Among 15 crystals of space group C2/m, we looked for a crystal whose volume per atom came to 26.944 Å³, to within 0.700 Å³, running LDA in VASP for one candidate at a time.

The table below gave the mean atomic mass of each candidate, known before the search started.

| candidate | mean atomic mass (u) |
|---|---|
| RbYAl8 | 39 |
| TiTa2Al9 | 54 |
| CaHfH6 | 28 |
| SiGe3 | 61 |
| MgSn2O4 | 47 |
| ZnCo2Au | 95 |
| CsSc3Au2Te6 | 119 |
| HfNb5N6 | 61 |
| ScAlInN3 | 38 |
| TaNbAl6 | 54 |
| Li3Ni2SbO6 | 30 |
| Sn4Te2SeS | 105 |
| Sc3GaIn2N6 | 43 |
| HfSi3O8 | 33 |
| Ni3Sn4 | 93 |

Earlier work on crystals of space group C2/m had shown that a higher mean atomic mass mostly meant a larger volume per atom, so we chose accordingly. The first candidate was Li3Ni2SbO6, and its volume per atom came out as 8.908 Å³. Since the result was below the target, we moved to a higher mean atomic mass and took Sn4Te2SeS (105 u), which gave 27.237 Å³. That matched the target of 26.944 Å³, and the search ended after two runs.